**Searching crystals of two elements for a wanted value of minimum direct gap**

The exercise asked which of 11 crystals of two elements had a minimum direct gap of 3.337 eV, within 0.100 eV. The minimum direct gap was calculated with r2SCAN in VASP 6.6.1, one candidate at a time. The calculations started from structures that had been relaxed with PBEsol. The table below listed the candidates with their mean atomic mass, which was known before the search began.

```json
[
  {"candidate": "SiO2", "structure": "I-42d", "mean atomic mass (u)": 20.0},
  {"candidate": "SnF2", "structure": "fluorite", "mean atomic mass (u)": 52.2},
  {"candidate": "In2O3", "structure": "C2/c", "mean atomic mass (u)": 55.5},
  {"candidate": "B6P", "structure": "R-3m", "mean atomic mass (u)": 13.7},
  {"candidate": "ZnF2", "structure": "rutile", "mean atomic mass (u)": 34.5},
  {"candidate": "Si5Pb", "structure": "C2/m", "mean atomic mass (u)": 57.9},
  {"candidate": "RbH", "structure": "rock salt", "mean atomic mass (u)": 43.2},
  {"candidate": "SiTe2", "structure": "I-42d", "mean atomic mass (u)": 94.4},
  {"candidate": "Si3Ge5", "structure": "P-43m", "mean atomic mass (u)": 55.9},
  {"candidate": "Sn3N4", "structure": "Fd-3m", "mean atomic mass (u)": 58.9},
  {"candidate": "YN", "structure": "rock salt", "mean atomic mass (u)": 51.5}
]
```

Among crystals of two elements, earlier results showed that the minimum direct gap was mostly smaller where the mean atomic mass was higher. The search followed this trend.

1. The first candidate was ZnF2, whose minimum direct gap came out as 4.228 eV.
2. The last value exceeded the target, so RbH, with its higher mean atomic mass of 43.2 u, was calculated next, giving 3.297 eV.

The result was within the tolerance of the target, which identified this crystal as the one sought.